## Finding the biaxial strain in the (110) plane at which Ta5Si3 (I4/mcm) reaches a given density

Here it is shown how the biaxial strain in the (110) plane can be found at which the density of Ta5Si3 (I4/mcm) equals 13.50 g/cm³ to within 0.03 g/cm³. Each run is a calculation with PET-OMAD-S in UPET. Runs are restricted to a fixed set of settings, namely -3, -2, -1 and 0 %.

The search is started at 0 %, where 13.14 g/cm³ is obtained. A value that is too low has been obtained. As stretching a crystal usually lowers its density, the next run is made at -2 %. This run yields 13.49 g/cm³. The difference from the target, 13.50 g/cm³, is now within the tolerance, so the search can be ended.